Picking one of the crystals that contain antimony by its density

Here the question was which of 11 crystals that contain antimony reaches a density of 4.7 g/cm³, to within 0.1 g/cm³. The candidates were done one after another with PET-OMat-S in UPET.

Before starting, we already had the mean atomic mass for all candidates, given in the following table.

| candidate | structure | mean atomic mass (u) |
|---|---|---|
| Al6Sb5P | Pm | 67 |
| Ta3SbO10 | P4mm | 59 |
| ScGe2SbTe2 | P4mm | 95 |
| GaIn3Sb2AsP | Pmm2 | 95 |
| NaZnSb | P4/nmm | 70 |
| Al3In3Sb2AsP3 | Pmm2 | 70 |
| YbScSb4 | Amm2 | 118 |
| Ga4SbP3 | Cm | 62 |
| Sr2MnReSb4 | I-4m2 | 113 |
| Ga2In2BiSbAs2 | Pm | 106 |
| Li6Sb2SeS5 | P1 | 37 |

For crystals that contain antimony, earlier results suggest a trend: the mean atomic mass and the density tend to rise together, so those with a higher mean atomic mass mostly have a higher density. This guides which one to pick. For the first run I took ScGe2SbTe2, and the result is 6.4 g/cm³. That is too high, so the next candidate should have a lower mean atomic mass: Ga4SbP3, with a mean atomic mass of 62 u. It gives 4.5 g/cm³. The last two results, joined by a straight line, reach the target at a mean atomic mass near 65 u. Al6Sb5P is the nearest remaining candidate, at 67 u, and comes out at 3.9 g/cm³. This time the rule of thumb failed: Al6Sb5P ended up further from the target. Clearly there is more to it than the mean atomic mass, but the search continues. Since the value falls short, the next candidate is NaZnSb, whose mean atomic mass of 70 u is higher. The result is 4.6 g/cm³. This crystal is the answer, since its result is within the tolerance of the target.